To find which of 8 crystals of space group R-3 has a band gap of 3.061 eV within 0.100 eV, I calculated the candidates one by one with HSE06 in VASP. All calculations used structures that had previously been relaxed with PBE+D3(BJ). The following table lists the mean atomic mass of each candidate, which was known before the search.

<table>
<tr><th>candidate</th><th>mean atomic mass (u)</th></tr>
<tr><td>BiI3</td><td>147.4</td></tr>
<tr><td>MgSbSe3</td><td>76.6</td></tr>
<tr><td>CrSiTe3</td><td>92.6</td></tr>
<tr><td>SbI3</td><td>125.6</td></tr>
<tr><td>TiPTe3</td><td>92.3</td></tr>
<tr><td>AsTe3H</td><td>91.7</td></tr>
<tr><td>BiSbI6</td><td>136.5</td></tr>
<tr><td>GeSn2Se6</td><td>87.1</td></tr>
</table>

For crystals of space group R-3, earlier calculations show that the band gap mostly rises with the mean atomic mass: a higher mean atomic mass usually comes with a larger band gap. This guided my choice.

The band gap of BiSbI6, the first candidate, is 2.705 eV. Since the result falls short of the target, the next candidate has a higher mean atomic mass. I took BiI3 (147.4 u) and obtained 3.062 eV. With this result, the crystal meets the target value 3.061 eV, and no further candidates were needed.